Pressure as a handle on the band gap of LiO (P6_3/mmc)

What we want is the pressure at which LiO (P6_3/mmc) has a band gap of 2.202 eV, give or take 0.004 eV. To find it, we run PBEsol calculations in Quantum ESPRESSO 7.5. Here the choice is fixed in advance: a run is possible at 0, 1.5, 3, 4.5 and 6 GPa and at no other setting.

Starting with 0 GPa, the result is 2.136 eV.

Because the first run used an extreme setting and undershot, every remaining candidate lies on the same side. Next up is 1.5 GPa, and it comes out at 2.160 eV.

Put a straight line through the last two results and it crosses the target around 4.1 GPa. The closest setting on offer is 4.5 GPa, which gives 2.200 eV.

That is within the tolerance, so we stop.